Using PBEsol in the unnamed plane-wave code, we calculate the effective electron mass of 13 crystals that contain aluminium one after another until one reaches 0.167 mₑ within 0.010 mₑ.

The table below lists the band gap of each candidate from earlier calculations.

```json
[
  {"candidate": "AlGa4As5", "structure": "R3m", "band gap (eV)": 0.59},
  {"candidate": "AlGaSbAs", "structure": "R3m", "band gap (eV)": 0.39},
  {"candidate": "YAlN2", "structure": "P4/mmm", "band gap (eV)": 0.48},
  {"candidate": "Al5InP6", "structure": "P3m1", "band gap (eV)": 1.27},
  {"candidate": "Al6BiSbAs4", "structure": "C222", "band gap (eV)": 0.85},
  {"candidate": "Al6Ag2AsP3Te4", "structure": "Fmm2", "band gap (eV)": 0.53},
  {"candidate": "Al4SiSnO10", "structure": "Amm2", "band gap (eV)": 3.72},
  {"candidate": "AlGaTeS2", "structure": "Cc", "band gap (eV)": 1.94},
  {"candidate": "AlGa7P8", "structure": "P-4m2", "band gap (eV)": 1.40},
  {"candidate": "Al2O3", "structure": "R-3", "band gap (eV)": 5.81},
  {"candidate": "LuAl2BO6", "structure": "R32", "band gap (eV)": 3.15},
  {"candidate": "AlInCdO4", "structure": "R3m", "band gap (eV)": 1.05},
  {"candidate": "Lu4ScAl2GaO12", "structure": "R3", "band gap (eV)": 3.61}
]
```

Among crystals that contain aluminium, a larger band gap mostly goes with a larger effective electron mass in earlier results. We use this trend to choose the next candidate.

The first candidate, Lu4ScAl2GaO12, gives 0.428 mₑ. The value exceeds the target, and we choose AlInCdO4, whose band gap is smaller at 1.05 eV. It gives 0.219 mₑ. A linear estimate from the last two points suggests a band gap near 0.41 eV. The closest remaining candidate is AlGaSbAs, at 0.39 eV, giving 0.080 mₑ. The straight line through the last two results meets the target at a band gap of about 0.80 eV, so Al6BiSbAs4, with 0.85 eV, comes next. It gives 0.103 mₑ. Search terminated without result. From the results so far and the search rule, the sought crystal should have a band gap between 0.85 eV and 1.05 eV. None of the untried candidates falls in this interval. Closest value obtained: 0.219 mₑ, for AlInCdO4.